Which of 12 crystals of space group I4_1/a has a band gap of 1.34 eV, within 0.10 eV? This is answered by calculating the band gap of one candidate at a time, with PBEsol in VASP.

The table below lists the formation energy of each candidate, taken from earlier calculations.

```
candidate  formation energy (eV/atom)
BaWS4                           -1.01
AgTcO4                          -1.16
YTaO4                           -3.35
ZrHfSe4                         -1.08
MgNi2O4                         -1.40
CaMoO4                          -2.63
MoPbO4                          -1.89
WPO4                            -1.41
NaReO4                          -1.78
In4Cu                            0.02
LuBiO4                          -2.08
CaWS4                           -0.88
```

Among crystals of space group I4_1/a, earlier results suggest that the band gap mostly falls as the formation energy rises. The search uses this to choose the next candidate.

First, CaWS4 is calculated. Its band gap is 0.80 eV. That is below the target. The next candidate therefore has a lower formation energy: AgTcO4, at -1.16 eV/atom, which gives 1.38 eV. The search stops here, since this crystal is the one that was looked for.